The aim is to find the biaxial strain in the (001) plane at which Cd2FeAgTe4 (Cm) has a density of 5.530 g/cm³, to within 0.005 g/cm³. Calculations were performed with PBE using SIESTA. Results exist for the settings 0, +1, +2 and +3 % only. Intermediate settings were not computed.

At 0 %, the initial calculation yields 5.591 g/cm³. As stretching a crystal usually lowers its density, and the value obtained so far was too high, the search continued with +1 %. The result was 5.560 g/cm³. On a straight line through the last two results, the target lies at approximately +2.0 %. At +2 %, the closest available setting, the value is 5.528 g/cm³. With this result the target of 5.530 g/cm³ is met within the tolerance, and the search ends.

All of the runs described in this section appear in the table below, ordered as they were performed.

| strain (%) | density (g/cm³) |
|---|---|
| 0 | 5.591 |
| 1 | 5.560 |
| 2 | 5.528 |